# Search for the pressure that gives Ga2S3 (R-3m) a target mean nearest-neighbour distance

At which pressure does Ga2S3 (R-3m) have a mean nearest-neighbour distance of 2.359 Å? A deviation of up to 0.002 Å is accepted. The search uses r2SCAN+D3(BJ) calculations run in the unnamed plane-wave code. No runs can be made at settings other than 0, 1.5, 3, 4.5 and 6 GPa.

The search starts at 0 GPa. The result is 2.391 Å. The current value is too high. It is known that pressure usually brings the atoms closer together. The next setting is chosen on that basis. The run uses 3 GPa. It gives 2.374 Å. Drawing a straight line through the last two runs puts the target at about 5.6 GPa. The run is made at 6 GPa, as close as possible. It gives 2.359 Å. The condition is fulfilled. No further runs are needed.

The table below lists all runs described above, in the order in which they were made.

| pressure (GPa) | mean nearest-neighbour distance (Å) |
|---|---|
| 0 | 2.391 |
| 3 | 2.374 |
| 6 | 2.359 |